The aim here is to find the biaxial strain in its plane at which SnSe (single layer) has a mean nearest-neighbour distance of 2.683 Å, within 0.001 Å. The mean nearest-neighbour distance was calculated with PBEsol in VASP 6.6.1. Runs could be performed only at 0, +1.5, +3 and +4.5 %.

At 0 %, the first calculation yields 2.687 Å.

Because the first run was made at an extreme setting and its value came out too high, the search can move in one direction only. With +3 %, the result is 2.680 Å.

A straight line through the last two runs reaches the target at about +1.7 %. The nearest available setting is +1.5 %, which gives 2.683 Å.

This is within the tolerance, so the search is complete.